At which biaxial strain in the (0001) plane does the volume per atom of AgAu2Sn (P-6m2) reach 22.138 Å³, within 0.040 Å³? We answered this with calculations using PBEsol in CP2K. Calculations are available only at -0.8, 0, +0.8 and +1.6 %, so the answer is limited to these settings.

The first run, at 0 %, gives 21.637 Å³. It is known that stretching a crystal usually gives it more volume. As the value so far is too low, the search turned to +1.6 %, where the result was 22.144 Å³. That is close enough to the target, 22.138 Å³, and the search stops here after two runs.